Which of 14 crystals of space group Pm has a density of 6.5 g/cm³, within 0.2 g/cm³? To find out, the density was calculated for one candidate after another with PET-MAD-S 1.6 in UPET 0.3.1. The mean atomic mass of each candidate is already known and is listed in the table below.

```
candidate    mean atomic mass (u)
TaGe                          127
ScAl2InN4                      34
Mg3Zn5O8                       33
Ga4Sb2AsP                      79
Ta4Nb4As3P5                    92
Pd2Pt2Si3Ge                    95
GaIn2Sb2As                    103
Si3GeSn2P8                     46
Ti3IrSi4                       56
Ga5Tl3C6                       74
Ti3WSi4                        55
HfTiIr2Si4                     90
Co2Pt2Si3Ge                    83
ZrHf3SiCN2                     87
```

Earlier results for crystals of space group Pm show that those with a higher mean atomic mass mostly have a higher density, and this was used to guide the choice of candidates.

First, HfTiIr2Si4 was calculated, and the result is 10.1 g/cm³.

The value is above the target, so the next candidate has a lower mean atomic mass. This is Ti3WSi4 (55 u), which gives 6.3 g/cm³.

This is within the tolerance, so this crystal is the one that was being looked for.